**Controlling the strain normal to the plane of ZnCd2Te2Se (P3m1) through the biaxial strain in the (10-10) plane**

The question addressed here was at which biaxial strain in the (10-10) plane the strain normal to the plane of ZnCd2Te2Se (P3m1) would equal 1.27 % to within 0.20 %. It was answered with PBEsol calculations in VASP. The grid of settings comprised -1.6, -0.8, +0.8 and +1.6 % only.

Starting at +1.6 %, we obtained −1.63 %. The value obtained so far was too low. Since a crystal that is stretched in a plane usually gets thinner across it, the next run used +0.8 %, which gave −0.81 %. From the last two points, a linear estimate put the target at roughly −1.23 %. The closest setting, −1.6 %, was used next and gave 1.65 %. The runs at −1.6 % and +0.8 % lay on either side of the target. The next calculation, at −0.8 %, gave 0.82 %. Between −1.6 % and −0.8 %, two adjacent settings, the results enclosed the target of 1.27 %, but neither came within the tolerance. The closer of the two was −1.6 %, which gave 1.65 %. By linear interpolation, the target would be reached at about −1.23 %.